Goal: find the pressure at which Al2Co4Si3Ge (Cm) has a mean nearest-neighbour distance of 2.2689 Å, within 0.0030 Å. We use optPBE-vdW calculations in VASP. The data set covers 0, 5, 10 and 15 GPa and no other settings.

Run 1 is at 0 GPa. The result is 2.3228 Å. Because pressure usually brings the atoms closer together, a value that is too high calls for a move to 5 GPa. The run with 5 GPa gives 2.3020 Å. The last two runs give a linear estimate of about 13.0 GPa. The next run is at 15 GPa, the nearest available setting. It gives 2.2675 Å. This is within the tolerance. The search ends here.